Screening crystals of four elements to match a target Debye temperature

Which of 12 crystals of four elements had a Debye temperature of 336 K, within 10 K? To find out, we calculated the Debye temperature of one candidate at a time, using PBE in VASP.

The mean nearest-neighbour distance of each candidate was already known from earlier calculations. We listed these values in the table below.

| candidate | mean nearest-neighbour distance (Å) |
|---|---|
| TaNbAsP (Pc) | 2.565 |
| ScAlGa2N4 (P-42m) | 1.958 |
| CdPb2Te2Se (P-3m1) | 3.093 |
| SrCaSn2O6 (Fm-3m) | 2.214 |
| Mg4TeSe2S (P3m1) | 2.575 |
| NaLiNb2O6 (R3) | 1.972 |
| Al3InAs3P (Pmm2) | 2.454 |
| MgPbTeSe (R3m) | 2.952 |
| AlGaSbP (R3m) | 2.469 |
| Ga2InBSb4 (P3m1) | 2.574 |
| Ba3Zr2TiO9 (P-3m1) | 2.222 |
| Cd3TeSeS (Cm) | 2.642 |

We used a trend seen in earlier results for crystals of four elements: those with a larger mean nearest-neighbour distance mostly had a lower Debye temperature. This guided which candidate we picked.

1. The first candidate was Al3InAs3P, and its Debye temperature came out as 356 K.
2. The last value was too high, so we looked for a larger mean nearest-neighbour distance. With 2.469 Å, AlGaSbP fit, and it gave 338 K.

This crystal met the target of 336 K within the tolerance, so we stopped.